## Tuning the volume per atom of Al2Au (antifluorite) through the strain along [111] under uniaxial stress

We ask at which strain along [111] under uniaxial stress the volume per atom of Al2Au (antifluorite) reaches 17.966 Å³ within 0.008 Å³, and answer this with r2SCAN calculations in VASP. We compute this quantity only at -1, -0.5, 0, +0.5 and +1 %.

Starting at 0 %, we obtain a value of 18.045 Å³. The value so far is too high. Since stretching a crystal usually gives it more volume, the next run uses -1 %, which gives 17.965 Å³. The result meets the tolerance, and no further runs are needed.